Among 11 crystals of four elements, which has a shear modulus of 37.1 GPa, within 0.5 GPa? To find out, we calculated the shear modulus of one candidate at a time with GFN1-xTB in tblite 0.8.0.

Earlier calculations give the volume per atom of every candidate. These values are collected in the table below.

| candidate | volume per atom (Å³) |
|---|---|
| AlGa2In3P6 (P31m) | 23.95 |
| Al2Ga2SbP3 (Pm) | 22.92 |
| Al4SbAsP2 (I-42m) | 22.16 |
| AlGa4InAs6 (P3m1) | 23.71 |
| AlGa6Sb2As5 (Cm) | 24.96 |
| HfTi5C3N3 (Cm) | 9.81 |
| Al2Ga6As7P (Cm) | 23.20 |
| AlGa5SbAs5 (P3m1) | 24.50 |
| Ga6SbAsP4 (Cm) | 23.68 |
| Al2Ga5InP8 (Cm) | 22.50 |
| Al3BAs2P2 (Pmm2) | 19.08 |

For crystals of four elements, earlier results indicate that the shear modulus is mostly lower where the volume per atom is larger. The choice of candidates follows this trend. For the first candidate, Ga6SbAsP4, the calculation yields a shear modulus of 33.8 GPa. This is too low, so the next candidate should have a smaller volume per atom. We chose Al2Ga2SbP3, with a volume per atom of 22.92 Å³, which gives 34.0 GPa. The value lies below the target. A crystal with a smaller volume per atom is therefore next: Al2Ga5InP8, whose volume per atom is 22.50 Å³. It gives 37.4 GPa. With this result, the crystal is identified after three runs.